The question to be answered is at which biaxial strain in the (001) plane the density of AlGaIn2O6 (Cm) reaches 5.95 g/cm³, within 0.01 g/cm³. It is answered by calculations with r2SCAN in VASP. It is assumed that runs are possible at -2, -1, 0, +1 and +2 % and at no other settings.

At +2 %, the calculation yields 5.88 g/cm³. It is known that stretching a crystal usually lowers its density. With the current value too low, the setting is therefore moved to +1 %, and 5.95 g/cm³ is obtained. This is within the tolerance, and the search is ended.